The question is at which biaxial strain in the (0001) plane the mean nearest-neighbour distance of NbMoSe2S2 (P-6m2) reaches 2.505 Å, within 0.002 Å. I answered it with PBE+D3(BJ) calculations in VASP. Keep in mind that runs are only possible at -1.5, 0, +1.5 and +3 %, so the answer has to be one of those settings.

Starting at 0 %, the result is 2.496 Å. As the value is too low and stretching a crystal usually moves its atoms apart, the search shifts to +3 %. That run gave 2.518 Å. Going by a straight line through the previous two points, the target should be near +1.2 %. At +1.5 %, the nearest setting on offer, the result is 2.506 Å. Good enough, as it's inside the tolerance, and the search ends there.